### Films with (110) faces: search for a crystal with the required work function

Among 11 films with (110) faces, a crystal with a work function of 4.229 eV (tolerance 0.030 eV) was sought. Each candidate was calculated in turn with PBEsol in VASP. The table below records the mean nearest-neighbour distance of each candidate, as obtained in earlier calculations.

| candidate | crystal structure | film | mean nearest-neighbour distance (Å) |
|---|---|---|---|
| Mn2AlCu(110) | Pmmm | 8.6 Å | 2.5500 |
| Al3CuRu(110) | I4mm | 6.6 Å | 2.5412 |
| ZrHfZn(110) | I4mm | 11.4 Å | 2.8190 |
| CoSi2(110) | – | 9 Å, Si at the surface | 2.2865 |
| AlSn2As3(110) | – | 12 Å, Al at the surface | 2.6546 |
| CuAu(110) | P4/mmm | 6.0 Å | 2.6432 |
| InP(110) | rock salt | 3.9 Å | 2.5293 |
| Ti2ZnPd(110) | P4/mmm | 6.8 Å | 2.6382 |
| IrRu2Ge(110) | – | 8 Å, Ge at the surface | 2.6549 |
| SrCd(110) | – | 11 Å, Sr at the surface | 3.3352 |
| VCoSi(110) | half-Heusler | 11.4 Å | 2.2722 |

Previous results for films with (110) faces had shown that a larger mean nearest-neighbour distance was mostly accompanied by a smaller work function, and the next pick was based on this.

Run one was done for Ti2ZnPd(110) and gave 4.382 eV.

To bring the value down, a larger mean nearest-neighbour distance was needed. IrRu2Ge(110), at 2.6549 Å, was calculated and returned 4.580 eV.

The result for IrRu2Ge(110) moved away from the target, contrary to the rule of thumb, so the mean nearest-neighbour distance was not all that counted. The search continued. With the result too high, the search moved to a larger mean nearest-neighbour distance: ZrHfZn(110) (2.8190 Å), which gave 4.237 eV.

This crystal matched the requirement, and the search ended after three runs.